# Finding the pressure that gives H3C3S (P2_1/c) a target lattice parameter b

This search asks at which pressure the lattice parameter b of H3C3S (P2_1/c) reaches 13.89 Å, within 0.06 Å. rVV10 calculations in VASP 6.6.1 answer it. For this question, the data set offers runs at 0, 2, 4 and 6 GPa and nowhere else.

A first run at 4 GPa returns 13.00 Å. The value so far is too low. Since pressure usually shortens the lattice parameters, the search moves to 0 GPa, which gives 13.92 Å. That matches the target of 13.89 Å within the tolerance, and the search ends after two runs. Between the runs, interpolation reaches exactly 13.89 Å at roughly 0.13 GPa.